### Search among crystals of two elements for a given density of states at the Fermi level

A density of states at the Fermi level of 0.24 states/eV per atom, within 0.04 states/eV per atom, is the target for a search among 9 crystals of two elements. The calculations use LDA in Elk, one candidate after another. All structures come from an earlier relaxation with PBE+D3(BJ). The mean atomic mass of the candidates, known in advance, is listed below.

```
candidate	mean atomic mass (u)
HfCl (R-3m)	107.0
TaS2 (R3m)	81.7
PtSe2 (CdI2 type)	117.7
ZrCl (wurtzite)	63.3
IrSe2 (CdI2 type)	116.7
VS2 (CdI2 type)	38.4
ZrCl (zinc blende)	63.3
InSe (NiAs type)	96.9
ZrCl (R-3m)	63.3
```

Among crystals of two elements, a higher mean atomic mass has mostly gone with a lower density of states at the Fermi level in earlier results, and the search uses this as a guide.

The calculation for VS2 comes first and yields 0.68 states/eV per atom.

Too high, so the search moves to a higher mean atomic mass. The choice is ZrCl (wurtzite), with 63.3 u, which gives 1.28 states/eV per atom.

This goes against the rule of thumb: the value for ZrCl (wurtzite) lies further from the target. Other factors besides the mean atomic mass play a part. To lower the result, a crystal with a higher mean atomic mass is taken: PtSe2 (117.7 u). Its result is 0.27 states/eV per atom.

Its result meets the target of 0.24 states/eV per atom within the tolerance, and the search among the crystals ends.